Our question concerns AgBiPCl (single layer): for which biaxial strain in its plane is its band gap equal to 1.25 eV, within a tolerance of 0.02 eV? We answer it by calculation, using VASP with HSEsol. The geometry of each crystal was fixed in advance by a relaxation with r2SCAN. It should be kept in mind that runs are possible at -1, 0, +1 and +2 % and at no other settings.

Our starting point is 0 %, which gives 1.02 eV.

Because the value is too low and one run gives no sense of direction, we make a second run, at +1 %. This gives 1.18 eV.

We are still short of the target, although the direction is right. We therefore proceed to +2 % and find 1.26 eV.

This lies within the tolerance, and we stop the search at this point.

All of the calculations described above are gathered below, listed in the order in which they were made.

```json
[
  {"strain (%)": 0, "band gap (eV)": 1.02},
  {"strain (%)": 1, "band gap (eV)": 1.18},
  {"strain (%)": 2, "band gap (eV)": 1.26}
]
```